# CdTe (zinc blende): reaching a target volume per atom by varying the strain along [111] under uniaxial stress

For CdTe (zinc blende), the strain along [111] under uniaxial stress is changed until the volume per atom comes to 35.225 Å³, within 0.009 Å³. Method: PET-MAD-S 1.6. Program: UPET. Runs are available only at -0.5, 0, +0.5 and +1 %.

The search starts at 0 %. The result is 35.189 Å³.

Current value: too low. It is known that stretching a crystal usually gives it more volume. That points to +1 %, which gives 35.293 Å³.

A linear estimate from the last two runs puts the target at about +0.35 %. The next run is at +0.5 %, the nearest setting. Result: 35.227 Å³.

This is within the tolerance. The search ends.